### Which of the crystals of space group C2/m that contain niobium reaches the wanted density of states near the Fermi level?

Which of 8 crystals of space group C2/m that contain niobium has a density of states near the Fermi level of 1.3 states/eV per atom, within 0.1 states/eV per atom? We calculate the density of states near the Fermi level one candidate at a time with PBE in FLEUR. A relaxation with LDA provides the crystal structures for these calculations. The table below lists the mean atomic mass of each candidate, which is already known.

```
candidate  mean atomic mass (u)
Nb2W3Mo2                 132.75
NbW2Mo3                  124.74
NbWSi4                    64.85
TaNbAl6                   54.47
NbAl6Co                   39.22
TiNbAl6                   37.83
NbAl6Mo                   43.84
Ta3Nb2                   145.73
```

The choice follows a trend from earlier results for crystals of space group C2/m that contain niobium: where the mean atomic mass is higher, the density of states near the Fermi level is mostly higher. We start with NbW2Mo3, which gives 0.5 states/eV per atom. To bring the value up, we take Ta3Nb2, a crystal with a higher mean atomic mass of 145.73 u. The result is 1.3 states/eV per atom. This crystal is the one the search looks for, so it ends here.